How the strain along [110] under uniaxial stress can be chosen to give C (diamond) a set volume per atom

We now ask at which strain along [110] under uniaxial stress the volume per atom of C (diamond) reaches 5.58 Å³, to within 0.01 Å³, and we answer this with calculations using TM in VASP 6.6.1. In answering this, we are restricted to the settings at which a run can be made, namely -2.4, -1.6, -0.8 and 0 %.

At −2.4 %, the first calculation gives a value of 5.50 Å³. So far the result is too low. Physics tells us that stretching a crystal usually gives it more volume, and following that hint we move to −1.6 %, where the value comes out at 5.53 Å³. The straight line through the two most recent runs crosses the target at about −0.27 %. Taking the closest available setting, 0 %, we find 5.61 Å³. If we draw a straight line through the last two results, it meets the target at roughly −0.60 %. We therefore run at −0.8 %, the closest setting available, and obtain 5.57 Å³. That falls within the tolerance, so no further runs are needed, and the search is complete after four runs.